## Searching films with (11-20) faces for a target electron affinity

Here the question is which of 14 films with (11-20) faces gives an electron affinity of 2.45 eV. A deviation of 0.10 eV is allowed. The electron affinity is calculated candidate by candidate, using r2SCAN in VASP. These calculations used fixed structures. They had been relaxed earlier with PBEsol.

The band gap of every candidate is known from earlier calculations. Here they are.

```
candidate         crystal structure             film  band gap (eV)
AlGaPN(11-20)                  P3m1            7.0 Å            1.6
Mg5SeS4(11-20)                  R3m            8.1 Å            3.7
B3PN2(11-20)                   P3m1            5.5 Å            1.4
SrCa4S5(11-20)                 R-3m            8.1 Å            2.7
Ga2InP3(11-20)                 P3m1            7.9 Å            1.5
GaIn4As5(11-20)                 R3m            8.5 Å            1.2
MnCdTe2(11-20)                 P3m1            9.0 Å            1.2
NaYSO(11-20)                   P3m1            8.5 Å            3.3
In2PN(11-20)                    R3m            7.6 Å            0.8
TiSiC2(11-20)                  P3m1            4.9 Å            0.6
Si2GeSn(11-20)                  R3m  8.2 Å, H-capped            1.4
K4ZnAs2(11-20)                 R-3m           11.4 Å            0.9
Al4SbAs2P(11-20)                R3m            4.1 Å            2.1
Al2Ga3P5(11-20)                 R3m            5.8 Å            0.7
```

Among films with (11-20) faces, a larger band gap mostly goes with a smaller electron affinity. Earlier results show this. We use it to pick the next candidate. First comes MnCdTe2(11-20). Its result is 3.95 eV. Too high. The next candidate needs a larger band gap. That is SrCa4S5(11-20), at 2.7 eV. Its result is 1.88 eV. Use a straight line through the two latest results. It suggests a band gap of about 2.3 eV. The nearest candidate left is Al4SbAs2P(11-20), at 2.1 eV. It gives 3.68 eV. In all, three runs were made. None of them gave the wanted crystal. By the rule that guided the search, its band gap should be between 2.1 eV and 2.7 eV. No untried candidate has a band gap in that range. The closest value, 1.88 eV, was found for SrCa4S5(11-20).